The goal here is to find, among 11 crystals that contain zinc, one with a band gap of 4.553 eV, within 0.100 eV. Candidates were calculated one after another with G0W0@PBEsol in VASP. Structures were relaxed with PBEsol first, and the properties were then calculated on those fixed structures with a different method.

Below are the candidates with their mean atomic mass, a property known in advance.

| candidate | structure | mean atomic mass (u) |
|---|---|---|
| MgZnCdO3 | P3m1 | 42 |
| Mg3ZnO4 | Pm-3m | 25 |
| CaZn2P2 | P-3m1 | 47 |
| MgZnO2 | Pmmn | 30 |
| MgZn2O3 | P3m1 | 34 |
| MgZnSe2 | R-3m | 62 |
| CaZnC2O6 | R-3 | 23 |
| InGaZnO4 | R3m | 45 |
| MgZnS2 | P-4m2 | 38 |
| MgZnCdSe3 | P3m1 | 73 |
| Zn3CdS4 | P3m1 | 55 |

For crystals that contain zinc, previous calculations suggest a simple rule: where the mean atomic mass is higher, the band gap is mostly smaller. The next candidate is picked accordingly.

The search begins with MgZnCdO3, which gives 2.401 eV. Since the value is too low, the next candidate should have a lower mean atomic mass. That is CaZnC2O6, at 23 u, and it yields 6.839 eV. Drawing a straight line through the two most recent results gives a mean atomic mass of roughly 33 u. Among those left, MgZn2O3 (34 u) is nearest, and its result is 2.751 eV. The last two results, joined by a straight line, suggest a mean atomic mass of about 29 u. The nearest candidate still available is MgZnO2 at 30 u. It gives 4.340 eV. A linear estimate from the last two results points to a mean atomic mass near 29 u. The closest remaining candidate is Mg3ZnO4, at 25 u, which yields 4.493 eV. This crystal meets the target of 4.553 eV and is the one we wanted. The search took five runs.